Our question is which of 11 films with (010) faces that contain cobalt has a density of states near the Fermi level equal to 0.576 states/eV per atom, within a tolerance of 0.020 states/eV per atom. We answer it by calculating one candidate at a time, with r2SCAN in VASP. Before we begin, it is helpful to see the mean nearest-neighbour distance of each candidate. The values in the table come from earlier calculations.

| candidate | crystal structure | film | mean nearest-neighbour distance (Å) |
|---|---|---|---|
| CoNiSiGe(010) | Pmc2_1 | 11.6 Å | 2.263 |
| TiAl2CoNi2(010) | Amm2 | 8.1 Å | 2.357 |
| CoNi3Si4(010) | Pmc2_1 | 11.3 Å | 2.243 |
| CoPtSi2(010) | Pmc2_1 | 11.8 Å | 2.277 |
| HfCoNiSi2(010) | C2/m | 3.7 Å | 2.278 |
| CoNiSi2(010) | Pmn2_1 | 15.5 Å | 2.252 |
| CoNiGe2(010) | Pmn2_1 | 10.6 Å | 2.331 |
| CoPtSiGe(010) | Pmc2_1 | 6.0 Å | 2.289 |
| TiCoSi4(010) | Amm2 | 3.5 Å | 2.335 |
| TiTaAl3Co(010) | Amm2 | 7.3 Å | 2.541 |
| Al3CoNiCu(010) | Amm2 | 8.2 Å | 2.442 |

Earlier results for films with (010) faces that contain cobalt show that those with a larger mean nearest-neighbour distance mostly have a higher density of states near the Fermi level. We use this trend to guide our choice. We begin with Al3CoNiCu(010). Its density of states near the Fermi level comes out as 0.450 states/eV per atom. The result falls short of the target. Following the rule of thumb, we move to a larger mean nearest-neighbour distance and calculate TiTaAl3Co(010), whose mean nearest-neighbour distance is 2.541 Å. The result is 0.575 states/eV per atom. Its value matches the target of 0.576 states/eV per atom within the tolerance, so this crystal is the one we sought.